Selecting from crystals of space group I4/mmm that contain oxygen by elastic constant C44

Using MACE-MPA-0 in MACE, candidates from 15 crystals of space group I4/mmm that contain oxygen are calculated one after another until one has an elastic constant C44 of 30.74 GPa, within 2.00 GPa. The volume per atom of each candidate, known from earlier calculations:

| candidate | volume per atom (Å³) |
|---|---|
| Ba2TiO4 | 15.749 |
| Li2Ta2CdO7 | 12.186 |
| Mg4Bi2O | 20.298 |
| Sr4Sb2O | 30.965 |
| Hf3Nb2O10 | 10.792 |
| Ba4TaNbAl2O12 | 13.403 |
| Ca2ZnCl2O2 | 16.687 |
| BaO2 | 17.408 |
| Sr4Bi2O | 32.021 |
| Ce2CoO4 | 13.271 |
| Sr4As2O | 27.895 |
| ZnCd4O5 | 12.994 |
| Ba3Ga2O6 | 16.077 |
| Lu2CuO4 | 11.895 |
| Rb2Li2Br2O | 25.332 |

The choice is guided by earlier results for crystals of space group I4/mmm that contain oxygen: where the volume per atom is larger, the elastic constant C44 is mostly lower.

1. The search starts with Mg4Bi2O, which gives 22.03 GPa.
2. The result falls short, so the search moves to a smaller volume per atom: BaO2 (17.408 Å³) yields 32.04 GPa.

This is the crystal that was sought, and the search ends.